## Finding the share of Ni replaced by Cu that gives LaNi5 (P6/mmm) the wanted lattice parameter c

At which share of Ni replaced by Cu does the lattice parameter c of LaNi5 (P6/mmm) reach 3.9092 Å, within 0.0080 Å? I ran LDA calculations in CP2K 2026.2 to find out. The runs are limited to the following settings: 0, 40, 60, 80 and 100 %.

Starting at 40 % gives 3.8814 Å. The value is below the target, but one run says nothing about the slope. A second run at 80 % gives 3.9476 Å. A linear estimate gives about 57 %. The closest available setting is 60 %, with 3.9042 Å. This one is inside the tolerance, and the search ends with three runs.